Using PBEsol in SIESTA, we search for the pressure at which the density of HfTi2NbSi4 (Pmmm) lies within 0.02 g/cm³ of 6.78 g/cm³. The setting cannot be varied freely here, because results can be obtained at 0, 2.5, 5 and 7.5 GPa and at no other values.

The first run, at 0 GPa, gives 6.49 g/cm³. At this stage the value is too low. It is known that pressure raises the density, and so the setting 5 GPa should bring the value closer to the target. The run gives 6.72 g/cm³. The value moved the right way, though not far enough. A run further on, at 7.5 GPa, gives 6.82 g/cm³. No available setting meets the tolerance. The target of 6.78 g/cm³ lies between the results for the neighbouring settings 5 GPa and 7.5 GPa, but both miss it by too much. Of the two, 7.5 GPa comes closest, giving 6.82 g/cm³, and a straight-line interpolation between them places the target at about 6.5 GPa.